Target: a volume per atom of 25.0 Å³ for Al3In3As5P (P3m1), within 0.1 Å³. The setting to vary is the biaxial strain in the (0001) plane. All runs use PET-OMAD-S in UPET. Settings are fixed in advance. They are -3, -1.5, 0, +1.5 and +3 %, and runs are possible at these only.

The opening run uses -1.5 %. It yields 24.5 Å³. So far the result is too low. Since stretching a crystal usually gives it more volume, the search moves to +1.5 %. That run gives 25.5 Å³.

A straight line through the last two runs reaches the target at about 0.0 %. The nearest available setting is 0 %. It gives 25.0 Å³. That is close enough to 25.0 Å³. No further runs are needed.